Share of Sn replaced by Si as a means of setting the volume per atom of KSn3P3 (Pnma)

This page records a search for the share of Sn replaced by Si that brings the volume per atom of KSn3P3 (Pnma) to 25.9 Å³ (tolerance 0.3 Å³), using PBE as implemented in VASP. Results can be obtained at 0, 33.3, 58.3, 75 and 100 %, but not at intermediate or further settings.

Starting at 0 %, the calculation returns 29.5 Å³. With the first run at the outermost setting and its value too high, only settings on the opposite side are left to consider. The next run, at 33.3 %, gives 27.3 Å³. A straight line through the last two runs reaches the target at about 54 %. The nearest available setting, 58.3 %, gives 25.9 Å³. The result is within the tolerance, so no further runs are needed. The search required three runs in total.